## Crystals that contain aluminium screened by band gap

Task: among 12 crystals that contain aluminium, find one whose band gap is 4.22 eV, within 0.20 eV. The band gap comes from LDA calculations in CP2K, done one at a time. The structures come from an earlier relaxation with PBE. The table below gives the mean atomic mass of each candidate, known in advance.

| candidate | structure | mean atomic mass (u) |
|---|---|---|
| LaScAl2O6 | P4/mmm | 33.4 |
| AlGa2P3 | P3m1 | 43.2 |
| AlGaIn2O6 | R3 | 42.2 |
| Al3GaO6 | R32 | 24.7 |
| Y4AlInN6 | Pmmm | 48.5 |
| Sc8AlGaN10 | R-3m | 29.8 |
| AlCu | R-3m | 45.3 |
| Y2Sc2AlIn3N8 | P2 | 47.0 |
| GaAlAs2 | R3m | 61.6 |
| Ti4AlInP2 | P-6m2 | 49.4 |
| YScAlN3 | P3m1 | 33.8 |
| Al2O3 | C2/m | 20.4 |

Earlier results for crystals that contain aluminium show that those with a higher mean atomic mass mostly have a smaller band gap. This guides the choice of the next candidate.

Y2Sc2AlIn3N8 is calculated first. The result is 1.04 eV.

The result is below the target. A crystal with a lower mean atomic mass is next, Al2O3 at 20.4 u, and it gives 4.24 eV.

This crystal meets the target, which ends the search after two runs.